### Search over biaxial strain in the (010) plane for the density of TaVO5 (Pmn2_1)

Target for TaVO5 (Pmn2_1): density of 5.631 g/cm³, tolerance 0.008 g/cm³. The setting varied is biaxial strain in the (010) plane. Calculations use WC in SIESTA 5.4.2. The grid of settings is fixed at -0.8, 0, +0.8 and +1.6 %, so every run has to use one of these.

Run 1: 0 %, result 5.737 g/cm³. Current result: too high. Because stretching a crystal usually lowers its density, +0.8 % is the setting to try next. The run gives 5.684 g/cm³.

Drawing a line through the last two results gives about +1.60 %. At +1.6 % the result is 5.632 g/cm³. This is within tolerance of the target, so the search ends.